## InBSbAs (Pmm2): adjusting biaxial strain in the (001) plane to reach a given Fermi velocity

Target: a Fermi velocity of 6.461 ×10⁵ m/s for InBSbAs (Pmm2), to within 0.009 ×10⁵ m/s, by varying the biaxial strain in the (001) plane. Calculations were done with PBE+D3 in CP2K. All structures were relaxed with PBEsol before these calculations. Only -1, -0.5, 0, +0.5 and +1 % can be used as settings for the runs.

Starting at +0.5 %, we obtain 6.643 ×10⁵ m/s.

The value is above the target. With only one point the direction is unclear, so a second run at 0 % was made, giving 6.533 ×10⁵ m/s.

Linearly, the target should lie near -0.33 %. The closest setting available is -0.5 %, and it gives 6.488 ×10⁵ m/s.

Drawing a straight line through the last two results suggests about -0.80 %. The nearest setting we can use is -1 %, giving 6.465 ×10⁵ m/s.

That falls within the tolerance, which ends the search after four runs.